**Finding the biaxial strain in the (001) plane that gives Rb6AlGaO6 (Cm) the wanted band gap**

We seek the biaxial strain in the (001) plane at which Rb6AlGaO6 (Cm) attains a band gap of 2.534 eV to within 0.010 eV, determining it through PBE calculations in Quantum ESPRESSO 7.5. Because runs can be performed only at -3.6, -2.4, -1.2 and 0 %, the discussion that follows is confined to these settings.

At −1.2 %, the initial calculation yields 2.508 eV. The first value undershoots, and to learn which way to proceed a run at −2.4 % is added, which gives 2.556 eV. The search ended without a suitable setting. The target of 2.534 eV lies between the results for −2.4 % and −1.2 %, which are neighbours among the available settings, but neither falls within the tolerance. The closer of the two is −2.4 %, with 2.556 eV, and a straight line between the two results reaches the target at about −1.8 %.